ScGaB2N4 (Amm2): setting the minimum direct gap by adjusting the strain along [010] under uniaxial stress

The aim was a minimum direct gap of 1.91 eV for ScGaB2N4 (Amm2), within 0.01 eV, by adjusting the strain along [010] under uniaxial stress. All runs were AM05 calculations in VASP. I should mention that I'm limited to -0.5, 0, +0.5 and +1 %, and runs at any other setting aren't possible.

A first calculation at −0.5 % came out at 2.00 eV. The first run used a setting at one end of the range, and its result was too high. That leaves only the settings on one side, so I tried 0 % next, which gave 1.97 eV.

Going by a straight line through the two most recent runs, the target should lie near +1.00 %. I used the nearest available setting, +1 %, which gave 1.91 eV. That falls within the tolerance, so no further runs were needed.